# Finding a crystal with the wanted effective electron mass among crystals of space group P3m1 that contain iodine

Among 9 crystals of space group P3m1 that contain iodine, we want one whose effective electron mass comes to 0.195 mₑ, within 0.020 mₑ. Calculations run one candidate at a time with PBE+D3(BJ) in GPAW 26.7.0. For each candidate, the band gap from earlier calculations is as follows.

| candidate | band gap (eV) |
|---|---|
| Zn2PI | 0.82 |
| HgPbI4 | 1.24 |
| ZnPb2I6 | 1.42 |
| Ag4I3Cl | 1.09 |
| MgCdPI | 0.46 |
| CdPb2I6 | 1.92 |
| Be2PI | 1.54 |
| NaSbI2Cl2 | 1.42 |
| ZrPI | 1.39 |

Among crystals of space group P3m1 that contain iodine, a larger band gap has mostly gone with a larger effective electron mass in earlier results. We use that to guide the choice.

To start, we calculate NaSbI2Cl2 and get 0.934 mₑ. The value lies above the target, and MgCdPI, whose band gap of 0.46 eV is smaller, is tried next. The result is 0.082 mₑ. That is too low, so a crystal with a larger band gap is next: Ag4I3Cl, whose band gap is 1.09 eV. It gives 0.237 mₑ. Drawing a straight line through the last two points, the target should sit at a band gap near 0.92 eV. The closest remaining candidate is Zn2PI at 0.82 eV, which gives 0.183 mₑ. This crystal meets the requirement, which finishes the search after four runs.